A search among crystals that contain aluminium for a given band gap

We want to find, among 12 crystals that contain aluminium, one whose band gap is 1.013 eV to within 0.200 eV. Each candidate is calculated in turn with PBE in PySCF 2.15.1. The crystal structures used here had been relaxed beforehand with PBEsol.

Below, each candidate is shown with its mean atomic mass, known beforehand.

```
candidate   structure  mean atomic mass (u)
CsAlO2          Fd-3m                  48.0
AlIn3      Cu3Au type                  92.9
Al4As3P          Pmm2                  45.5
YAlInN3          P3m1                  45.5
Al2GaSb3         P3m1                  81.5
Al3In2As5       I-4m2                  68.5
Sc2AlGaN4        P3m1                  30.3
Al2O3            R-3c                  20.4
AlInAs2           R3m                  72.9
AlIn2As3        I-4m2                  80.2
YAlO3            P3m1                  32.8
LiAl3      Cu3Au type                  22.0
```

Earlier results for crystals that contain aluminium show that those with a higher mean atomic mass mostly have a smaller band gap, and this guides which candidate to try next.

The search begins with Al4As3P, at 1.470 eV. That is too high, so a crystal with a higher mean atomic mass is next: CsAlO2, whose mean atomic mass is 48.0 u. It gives 4.499 eV. Contrary to the rule of thumb, CsAlO2 takes us further from the target, which shows that the mean atomic mass alone does not decide the outcome. We carry on from here. Because the result is too high, we choose AlIn3 next, whose mean atomic mass of 92.9 u is higher. Its value is 0.000 eV. A linear estimate based on the last two results points to a mean atomic mass of about 82.8 u. Among the candidates still open, Al2GaSb3 (81.5 u) is nearest, giving 0.600 eV. A straight line through the last two results puts the target at a mean atomic mass of about 73.7 u. Of the remaining candidates, AlInAs2 comes nearest with 72.9 u, and it gives 0.598 eV. The result for AlInAs2 moved away from the target, against the rule of thumb, so the mean atomic mass is clearly not all that counts. The search continues. Because the result is too low, we choose Al3In2As5 next, whose mean atomic mass of 68.5 u is lower. Its value is 0.934 eV. That matches the target of 1.013 eV closely enough, and this crystal is the one the search was after.